To find the strain along [010] under uniaxial stress giving Ga3P2N (Cc) a minimum direct gap of 0.953 eV (tolerance 0.004 eV), a series of PBE calculations was run in VASP 6.6.1. Settings other than -2.4, -1.6, -0.8 and 0 % cannot be run.

The search starts at 0 %, with a result of 0.896 eV. Because the first run was made at an end setting and gave a value below the target, the search can continue on one side only. The next run uses -1.6 % and gives 0.955 eV.

This is within the tolerance, and the search ends. Interpolated between the calculated settings, the point at which the value equals 0.953 eV lies at about -1.546 %.